Which of these 17 crystals that contain silver has a formation energy of −3.15 eV/atom, give or take 0.09 eV/atom? We work through them one by one with PBE+U runs in VASP 6.6.1.

The mean atomic mass of each candidate is already known:

```
candidate,structure,mean atomic mass (u)
K2Co2Ag4O5,P2_1/c,54.43
FeAgGe2O6,C222,40.50
CrAgPd2O4,C2/c,54.59
Li3MnAg2F8,Cm,31.68
V3Ag2SnO8,Cc,43.95
MnAgSnO4,Pmc2_1,49.36
Gd2Cd8Ag3,I-42m,118.26
Ti2FeAgF11,C2/m,31.23
FeAgHgF6,P-31c,53.14
Na4Fe3Ag2O6,C2/c,38.08
CrNiAgO4,P2_1/m,40.37
CoAg2GeO4,Pc,51.41
NiAgSi2O6,C2/c,31.87
CrAgS2O8,C2/m,29.33
V3ZnAg4O8,C2/m,48.60
CoAg2P2O7,C2/c,37.38
Hf2FeAgF11,C2/m,48.64
```

Among crystals that contain silver, a higher mean atomic mass mostly goes with a higher formation energy in earlier results. We use that to guide the choice.

We started with NiAgSi2O6. Its formation energy comes out at −2.24 eV/atom.

The last result is above the target, so the search moves to a lower mean atomic mass. Ti2FeAgF11, with 31.23 u, gives −3.15 eV/atom.

This one fits −3.15 eV/atom within the tolerance, so the search ends here after two runs.